Which pressure gives HfSnSe2S2 (P3m1) a minimum direct gap of 1.29 eV, within 0.01 eV? Runs with PBE+D3(BJ) in VASP 6.6.1 are carried out until this is settled. Only the settings 0, 1, 2 and 4 GPa can be used in the calculations.

At 0 GPa, the calculation yields 1.32 eV.

An initial value above the target, obtained at the limit of the range, left settings on only one side to try. Next was 1 GPa: 1.30 eV.

The result falls within the tolerance, and the search stops after two runs.